This memo describes a search among 11 crystals that contain tungsten for a crystal whose Fermi velocity is 4.08 ×10⁵ m/s, within 0.10 ×10⁵ m/s. Each candidate is calculated in turn with LDA+SOC in GPAW. All calculations used structures that had been relaxed beforehand with r2SCAN. For each candidate, the mean atomic mass is already known and is given in the following table.

```
candidate  structure  mean atomic mass (u)
NbW             Cmmm                138.37
NbW3            Cmmm                161.11
TaWAs2          Pmm2                128.66
VWB2            Amm2                 64.10
WMo             Cmme                139.90
RuW           P4/nmm                142.45
AlWMo           I4mm                102.26
NbW             Cmme                138.37
TaW             Cmme                182.39
CuRuWMo         Pmm2                111.10
NiW           P4/mmm                121.27
```

The selection is guided by a trend seen in earlier results for crystals that contain tungsten: a higher mean atomic mass mostly comes with a higher Fermi velocity. A first calculation for WMo gives a Fermi velocity of 6.79 ×10⁵ m/s. That is too high. A candidate with a lower mean atomic mass is needed, so AlWMo (102.26 u) comes next and gives 3.37 ×10⁵ m/s. A linear estimate from the last two results places the target near a mean atomic mass of 110.07 u. The closest remaining candidate is CuRuWMo (111.10 u), which gives 3.79 ×10⁵ m/s. From the last two results, a straight line reaches the target at a mean atomic mass of roughly 117.20 u. The remaining candidate closest to this is NiW, at 121.27 u, and it gives 4.01 ×10⁵ m/s. This is the crystal the search was looking for.